**Screening crystals of space group P4/mmm that contain phosphorus by shear modulus**

Which of these 11 crystals of space group P4/mmm that contain phosphorus reaches a shear modulus of 42.6 GPa, within 3.0 GPa? We find out by running PBEsol in VASP 6.6.1 on one candidate after another.

The table lists the mean nearest-neighbour distance of each candidate, as known from earlier calculations.

```
candidate   mean nearest-neighbour distance (Å)
CsZn4AsP2                                2.5832
SrCaPI                                   3.0589
LaScP2                                   2.8184
GaPt5P                                   2.5176
ZrZn4As2P2                               2.4563
CsBe4P3                                  2.3487
Zr2PC                                    2.4859
BaSrPCl                                  3.1257
AlPt5P                                   2.5218
Zr2PN                                    2.4683
La2PTe                                   3.0939
```

Earlier results give a guide for crystals of space group P4/mmm that contain phosphorus: when the mean nearest-neighbour distance is larger, the shear modulus is mostly lower. Our first calculation, for ZrZn4As2P2, gives 36.4 GPa. Since the result is below the target, we pick CsBe4P3, with a smaller mean nearest-neighbour distance of 2.3487 Å. Result: 44.2 GPa. Close enough to 42.6 GPa. This crystal is the one we were after.